## Target minimum direct gap for AlGaAsP (Pmm2): a search over the biaxial strain in the (001) plane

I looked for the biaxial strain in the (001) plane at which the minimum direct gap of AlGaAsP (Pmm2) reaches 1.344 eV, within 0.007 eV, by calculating it with PBEsol in VASP. Only -3, -2, -1 and 0 % can be used as settings.

I started at −3 %, which gives 1.421 eV. First run: an extreme setting, and the value is too high. There is nothing further out in that direction, so the search moves the other way. −1 % gives 1.365 eV.

A linear estimate from the last two points gives about −0.3 %, so I chose the nearest available setting, 0 %. This yields 1.331 eV. No available setting meets the tolerance. The target of 1.344 eV lies between the results for −1 % and 0 %, which are neighbouring settings, but neither is close enough. The closer of the two is 0 %, with 1.331 eV. A straight line between the two results reaches the target at about −0.4 %.

The following table gives the complete sequence of runs described above.

| strain (%) | minimum direct gap (eV) |
|---|---|
| −3 | 1.421 |
| −1 | 1.365 |
| 0 | 1.331 |